We have 13 crystals that contain indium. We want one with a maximum atomic spin moment of 3.9 μB, give or take 0.2 μB. Each candidate is calculated in turn, using PBE+U in VASP.

The table below lists the volume per atom for each candidate. These values come from earlier calculations.

```
candidate    structure  volume per atom (Å³)
Mn4GaInO7     P6_3/mmc                  13.4
InFeAgF6          P321                  14.9
Sr2In2NiO6        Cmce                  14.9
GdIn7Ni2        I4/mmm                  22.2
Eu2In2O5          Pbam                  15.9
Na2InNiF7         Imma                  13.9
NaMnInF6          P321                  14.4
InNiAg2F7         Imma                  14.8
Ba2GdInTl10       Immm                  32.4
Gd3In4Si        I4/mcm                  25.6
In3FeO6             Pc                  12.6
HfInNiF7          Cmcm                  14.8
Eu2In16Pt7        Cmmm                  23.0
```

Among crystals that contain indium, a larger volume per atom mostly goes with a larger maximum atomic spin moment. This guides our choice.

1. First up: Ba2GdInTl10. We get a maximum atomic spin moment of 7.0 μB.
2. Too high, so the next pick has a smaller volume per atom. That is Eu2In16Pt7, at 23.0 Å³, and it comes out at 6.7 μB.
3. Above the target, so the next candidate should have a smaller volume per atom. InFeAgF6, at 14.9 Å³, gives 3.8 μB.

So this is the crystal that matches the target of 3.9 μB. The search ends.